A target density of 10.02 g/cm³ for Co3NiRu3 (R3m), within 0.01 g/cm³, is approached by varying the strain along [0001] under uniaxial stress, with each run computed using MACE-MPA-0 in MACE. Calculations were restricted to -1.5, 0, +1.5 and +3 %.

The first run, at +1.5 %, gives 10.12 g/cm³. +3 % was tried next, because the value so far was too high and stretching a crystal usually lowers its density. It gave 10.02 g/cm³. With this value, the target of 10.02 g/cm³ is reached within the tolerance after two runs, and the search was stopped.